At which biaxial strain in the (001) plane would the strain normal to the plane of TaBiTe4 (Pmn2_1) come to 0.9 %, within 0.2 %? We answered this with CHGNet 0.3.0+D3(BJ) runs in the chgnet package. Runs were possible only at -1.6, -0.8, +0.8 and +1.6 %.

The first run, at -1.6 %, gave 2.0 %. So far the value had been too high. As a crystal that is stretched in a plane usually gets thinner across it, the search continued at -0.8 %, where the result was 0.9 %. The value was within the tolerance, which ended the search.